## Setting the lattice parameter c of Hf3TiO8 (P2/m): a search over pressure

The question is which pressure brings the lattice parameter c of Hf3TiO8 (P2/m) to 9.512 Å, within 0.005 Å. Calculations with PBE in CP2K answer it. Runs are available only at 0, 1.5, 3 and 6 GPa.

The search begins at 0 GPa, with a result of 9.554 Å. The result so far is too high, and pressure usually shortens the lattice parameters. This points to 3 GPa, which gives 9.502 Å. Target between 0 GPa and 3 GPa. Intermediate run at 1.5 GPa: 9.528 Å. The search ends without a match. Settings 1.5 GPa and 3 GPa are adjacent and bracket the target of 9.512 Å. Neither result is within tolerance. Closest: 3 GPa, with 9.502 Å. A straight line between them gives about 2.4 GPa.